We now ask which of 11 crystals that contain gallium has a band gap of 0.9 eV, within 0.1 eV. The band gap is calculated with WC in SIESTA 5.4.2, one candidate at a time. The crystal structures used here had been relaxed beforehand with r2SCAN. For every candidate the mean atomic mass is known in advance, as listed below.

| candidate | structure | mean atomic mass (u) |
|---|---|---|
| GaIn4Sb2P3 | Imm2 | 86.54 |
| GaIn4Bi2P3 | Imm2 | 103.99 |
| GaIn4As2P3 | Imm2 | 77.18 |
| YScGaN3 | Imm2 | 40.93 |
| YGaInN3 | Imm2 | 52.58 |
| V4AlGaBi2O16 | P1 | 40.60 |
| Al3GaO6 | R-3 | 24.67 |
| Ga2Mo3 | P4/mbm | 85.46 |
| Nb2GaC | P6_3/mmc | 66.89 |
| Ga2O3 | R-3c | 37.49 |
| Ga4SbAs4N | R3m | 71.43 |

In earlier results for crystals that contain gallium, crystals whose mean atomic mass is higher mostly have a band gap that is smaller. This gives us a reasonable order in which to try the candidates.

Our starting candidate is Nb2GaC. Its band gap turns out to be 0.0 eV. The result is below the target. We therefore choose a candidate with a lower mean atomic mass, namely YScGaN3 at 40.93 u, and obtain 0.8 eV. The result lies within the tolerance, which makes this the crystal sought. No further candidates need to be checked.